**Search for a wanted band gap among crystals that contain aluminium**

Out of 11 crystals that contain aluminium, one with a band gap of 3.7 eV is wanted, within 0.1 eV. The band gap of each candidate is calculated separately, with r2SCAN in the unnamed plane-wave code. Earlier calculations give the mean nearest-neighbour distance of each candidate, as listed below.

```
candidate   structure  mean nearest-neighbour distance (Å)
Al4GaP7N12       P3m1                               1.7688
LiY6Al          P-6m2                               3.3271
ZnAlGaSe4         I-4                               2.4150
Al3Ag          I4/mmm                               2.8590
La2AlBiO6       Fm-3m                               2.1056
ZnAlCuAs2        Pmmm                               2.5339
Al2GaInSb4       Pmm2                               2.6837
Zn2AlAgS3O         Cm                               2.0956
AlB2N3           P3m1                               1.5913
TiAl5            R-3c                               2.7436
ScAlBN3          P3m1                               1.7618
```

In earlier results for crystals that contain aluminium, the mean nearest-neighbour distance and the band gap mostly move in opposite directions, so that a larger mean nearest-neighbour distance tends to mean a smaller band gap. The candidates are picked with this in mind. The search begins with Al4GaP7N12. Its band gap is 0.0 eV. Since the value is too low, the next choice is AlB2N3, with a smaller mean nearest-neighbour distance of 1.5913 Å. The result is 3.7 eV. With this result, the search for a crystal near 3.7 eV is complete.